Problem: for LiSbO2 (P4mm), which strain along [110] under uniaxial stress brings the mean nearest-neighbour distance to 1.9895 Å within 0.0009 Å? Each trial is a rev-vdW-DF2 calculation in VASP. The available settings are limited to -1.6, -0.8, 0, +0.8 and +1.6 %.

We begin at 0 % and obtain 1.9965 Å. With the value too high and given that stretching a crystal usually moves its atoms apart, the search moves to −0.8 %. Result: 1.9916 Å. Not far enough yet. The next run, further along at −1.6 %, gives 1.9869 Å. Result: no setting found. The neighbours −1.6 % and −0.8 % bracket 1.9895 Å, both outside the tolerance, and −0.8 % comes closer, at 1.9916 Å. Interpolating linearly, 1.9895 Å would be reached at about −1.16 %.